Which biaxial strain in the (001) plane gives AlRu (CsCl type) a density of 7.66 g/cm³? The tolerance is 0.02 g/cm³. Runs with PBE in CP2K 2026.2 settle this. Each run must use one of the settings -2.4, -1.2, 0, +1.2 and +2.4 %.

Run one is at -2.4 %. It gives 8.05 g/cm³.

The value so far is too high. It is known that stretching a crystal usually lowers its density. The next setting is chosen on the side this points to. That setting is 0 %. It gives 7.85 g/cm³.

A straight line through the last two runs reaches the target at about +2.3 %. The nearest available setting is +2.4 %. It gives 7.65 g/cm³.

The result matches the target of 7.66 g/cm³ within the tolerance. The search stops after three runs.